## Volume per atom of La2MnCoSi2 (P-4m2) as a function of biaxial strain in the (001) plane

The biaxial strain in the (001) plane giving La2MnCoSi2 (P-4m2) a volume per atom of 20.538 Å³ (within 0.010 Å³) is sought. Each run uses SevenNet-0 in SevenNet. Runs are available only at -1, 0, +1 and +2 %.

Initial setting 0 %, result 20.468 Å³. Because stretching a crystal usually gives it more volume, a value that is too low calls for a step toward +1 %. Run at +1 %: 20.540 Å³.

That meets the tolerance. No further runs needed. Interpolation between the bracketing runs gives about +0.97 % for 20.538 Å³.